# Adjustment of strain along [001] under uniaxial stress to reach a target transverse strain in ScNbO4 (P2/c)

The aim is to determine at which strain along [001] under uniaxial stress the transverse strain of ScNbO4 (P2/c) reaches -0.59 %, within 0.06 %. This is addressed with calculations at the PBEsol level in SIESTA. Calculations are available only at -2, -1, +1 and +2 %.

Starting at -1 %, the calculation gives 0.31 %. The value obtained so far is too high. Since a crystal that is stretched in one direction usually shrinks across it, the next setting is +1 %, which gives -0.30 %. A straight line through the two most recent results suggests the target near +2.0 %. The closest available setting is at +2 %, and there the value is -0.60 %. The result meets the target of -0.59 % within the tolerance, so the search stops after three runs.

For reference, all runs are collected in the table below in chronological order.

| strain (%) | transverse strain (%) |
|---|---|
| -1 | 0.31 |
| 1 | -0.30 |
| 2 | -0.60 |